**Finding the biaxial strain in the (001) plane that gives GaN (zinc blende) the wanted mean nearest-neighbour distance**

Here we search for the biaxial strain in the (001) plane at which the mean nearest-neighbour distance of GaN (zinc blende) equals 1.9288 Å to within 0.0010 Å, using LDA in SIESTA. We can only run the calculation at -2.4, -1.2, 0, +1.2 and +2.4 %.

To begin with, we calculate at -2.4 % and get 1.9214 Å. So far the result is too low. We know that stretching a crystal usually moves its atoms apart, and that points the search toward -1.2 %. The run with -1.2 % gave 1.9283 Å. This is close enough to the target of 1.9288 Å, and the search ends after two runs.